At which biaxial strain in the (0001) plane does CsKHfF6 (P3m1) reach a band gap of 7.19 eV, within 0.01 eV? PBEsol calculations in Quantum ESPRESSO 7.5 answer this. Runs are possible only at -2.4, -1.2, 0, +1.2 and +2.4 %.

The first run, at 0 %, gives 7.28 eV. The value exceeds the target. A second run at +1.2 %, to find the direction, gives 7.19 eV. This matches 7.19 eV within the tolerance. The search ends after two runs.